We look for a crystal among 16 crystals of space group P-4m2 with a density of 11.58 g/cm³, to within 0.30 g/cm³. Each candidate is calculated separately, using MACE-MPA-0 in MACE.

We already have the mean atomic mass for all candidates, as listed here.

| candidate | mean atomic mass (u) |
|---|---|
| VFeN2 | 33.7 |
| NiPdPt2Si2 | 101.9 |
| Zn2SeS | 60.4 |
| Zr3NbO8 | 41.2 |
| ScInHgC2 | 76.9 |
| HfMo2SnO8 | 51.4 |
| SiSn3 | 96.1 |
| Mn2Ni3Cu3 | 59.6 |
| AlInBi2 | 139.9 |
| MgCuO2 | 30.0 |
| GeSnC14 | 22.5 |
| Zr2NbGeO8 | 39.7 |
| Ti2MnAl2FeNi2 | 47.2 |
| Sc2AlInN4 | 36.0 |
| Zr2HfTiO8 | 44.7 |
| Ta2GaAg5 | 121.4 |

Among crystals of space group P-4m2, a higher mean atomic mass has mostly gone with a higher density in earlier results, and the search uses this to choose the next candidate.

The first candidate is GeSnC14, and its density comes out as 5.05 g/cm³. The result is below the target. We move to a crystal with a higher mean atomic mass, Ta2GaAg5 at 121.4 u, and obtain 11.71 g/cm³. Its result is within the tolerance, so the search stops here with this crystal as the answer.